The problem is to find the biaxial strain in the (0001) plane at which the volume per atom of Cs6Br4O (R-3c) reaches 46.48 Å³, within 0.10 Å³. Calculations with PBE in Quantum ESPRESSO 7.5 are used to answer it. Only the settings -1.6, -0.8, 0, +0.8 and +1.6 % may be used for runs. Intermediate values are not accessible.

A first calculation at 0 % gives a value of 45.35 Å³. Because stretching a crystal usually gives it more volume, a result that is too low tells us on which side of the current setting to look. The next run uses +0.8 % and yields 45.89 Å³.

A linear estimate from the last two results places the target near +1.67 %. We therefore run at +1.6 %, the nearest setting available, and obtain 46.44 Å³. This lies within the tolerance of the target, and the search ends here after three runs.

The runs described above are collected in the following table, in the order in which they were carried out.

```json
[
  {"strain (%)": 0, "volume per atom (Å³)": 45.35},
  {"strain (%)": 0.8, "volume per atom (Å³)": 45.89},
  {"strain (%)": 1.6, "volume per atom (Å³)": 46.44}
]
```